Choice of the pressure for a wanted lattice parameter c in NbPbNO2 (P4/mmm)

The lattice parameter c of NbPbNO2 (P4/mmm) is to be brought to 4.08 Å, within 0.01 Å. The required pressure is found by runs with PBEsol, done in CP2K. Only the settings 0, 3, 6 and 12 GPa are available for runs.

At 6 GPa, a first value of 4.11 Å is obtained. The present value is too high. The side to search is set by a known relation: pressure usually shortens the lattice parameters. Accordingly 12 GPa is used. It yields 4.08 Å. The target of 4.08 Å is therefore reached within the tolerance. The search stops here.